Shear modulus among crystals that contain scandium

Which of 9 crystals that contain scandium has a shear modulus of 73 GPa, within a tolerance of 4 GPa? To answer this, the shear modulus is computed for each candidate in turn with PET-OMAD-S in UPET. The volumes per atom of the candidates are known from previous calculations and are given below.

```
candidate    structure  volume per atom (Å³)
Sc2Pb2P2C        P-6m2                  21.6
Y2ScGaN4          R-3m                  12.2
YScAl2Ga4N8      I-4m2                  12.2
Sc4AlN5           R-3m                  10.6
ScTaO4            P2/c                  11.5
Sc3Rh2Ru         P-3m1                  16.0
Sc2AlGa2N5       I-4m2                  12.3
YSc3InN5          Imm2                  12.1
NaSc2AgTe4      P4/mmm                  25.6
```

In crystals that contain scandium, a larger volume per atom has usually been associated with a lower shear modulus. This observation, limited to crystals that contain scandium, guides the order in which candidates are examined.

1. For Sc2AlGa2N5, the first candidate, the shear modulus is found to be 66 GPa.
2. As the result is too low, YSc3InN5 is chosen next, its volume per atom of 12.1 Å³ being smaller. It produces 124 GPa.
3. The value lies above the target. The next candidate is therefore Y2ScGaN4, with a larger volume per atom of 12.2 Å³, and its calculation yields 72 GPa.

The result matches the target of 73 GPa, so this crystal is the one sought, found after three runs.